## Uniaxial stress of TiPt3Si3Ge (Pm) as a function of strain along [010] under uniaxial stress

The strain along [010] under uniaxial stress at which the uniaxial stress of TiPt3Si3Ge (Pm) reaches −1.21 GPa, within 0.20 GPa, is sought by calculations with PBE in VASP. The available settings are limited to -2, -1, +1 and +2 %.

At +1 %, a value of 1.10 GPa is obtained in the first run. The value obtained so far is too high. Since more stretching needs more tensile stress, −2 % was run next, and −2.13 GPa was obtained. A linear estimate from the last two runs places the target at about −1.1 %. The run is made at −1 %, the nearest available setting, and gives −1.08 GPa. The tolerance is met, and the search is concluded after three runs.